# Finding the pressure that gives Cd2SeS (P3m1) a target lattice parameter c

The lattice parameter c of Cd2SeS (P3m1) should come to 6.974 Å, within 0.004 Å. Runs with SevenNet-l3i5 in SevenNet search for the pressure that gives it. Runs are possible only at 0, 0.5, 1, 1.5 and 2 GPa.

The first run, at 0.5 GPa, gives 7.012 Å. Because pressure usually shortens the lattice parameters, a value that is too high points to 1.5 GPa as the next setting. It gives 6.972 Å. That is close enough to the target of 6.974 Å, and the search stops after two runs. By interpolation between runs, the value 6.974 Å falls at about 1.450 GPa.